Setting biaxial strain in the (100) plane to obtain a target density for Sc3Ga2N5 (I4/mmm)

At which biaxial strain in the (100) plane would the density of Sc3Ga2N5 (I4/mmm) come to 5.33 g/cm³, within 0.01 g/cm³? This was determined by PBEsol calculations in VASP. Calculations could be carried out only at 0, +1, +2 and +3 %.

A first calculation was made at 0 %. The result was 5.41 g/cm³. The run left the value too high. As stretching a crystal usually lowers its density, the setting was moved to +1 %, and the result was 5.33 g/cm³. The run at +1 % gave 5.33 g/cm³, which met the target of 5.33 g/cm³. The search took two runs.